Calculations in GPAW 26.7.0 with PBE0@PBE are used here. They should find the biaxial strain in the (010) plane at which BaPb2As2O8 (P1) reaches a band gap of 5.439 eV, within 0.005 eV. All structures come from an earlier relaxation with PBEsol. We may pick from -2, -1, 0, +1 and +2 %. No other setting can be run.

We start at 0 %. The result is 5.410 eV. The result is too low. One run says nothing about direction. So -2 % is tried. The result is 5.479 eV. A straight line through the last two runs reaches the target near -0.8 %. The closest available setting is -1 %. It gives 5.438 eV. The result matches 5.439 eV within the tolerance. We stop here.